**A crystal with a chosen minimum direct gap, picked from crystals that contain selenium**

Question: which of 15 crystals that contain selenium has a minimum direct gap of 0.773 eV, within 0.050 eV? The minimum direct gap is calculated with PBE+D3(BJ) in VASP 6.6.1, one candidate at a time.

The mean nearest-neighbour distance of each candidate is known from earlier calculations. The table lists them.

```
candidate          mean nearest-neighbour distance (Å)
Al4Te2SeS (Pm)                                    2.46
ZrSn3Se8 (P-3m1)                                  2.71
BiSb3Te4Se2 (R3m)                                 3.00
SbSeI (Pnma)                                      2.82
Mo4SeS7 (Pm)                                      2.41
ZnBeTeSe (Pmm2)                                   2.47
LaBiSe2O (P4/nmm)                                 2.60
Sb3AsSe3 (R3m)                                    2.49
W3MoSe2S6 (Imm2)                                  2.43
W2Se3S (Pmc2_1)                                   2.47
Hf2Sn2Se5S3 (Cm)                                  2.62
Zr2Se3S (Cm)                                      2.62
InBi2SbSe6 (R3m)                                  2.83
Al8Se5S3 (P3m1)                                   2.40
Ga3Se3N (P-62m)                                   2.06
```

For crystals that contain selenium, earlier results indicate that the minimum direct gap is mostly smaller where the mean nearest-neighbour distance is larger. The search uses this to decide which candidate to try.

The first candidate is BiSb3Te4Se2. Its minimum direct gap is 0.175 eV.

Too low. Next is a crystal with a smaller mean nearest-neighbour distance, ZrSn3Se8 at 2.71 Å. Result: 0.757 eV.

That matches 0.773 eV. Search done after two runs.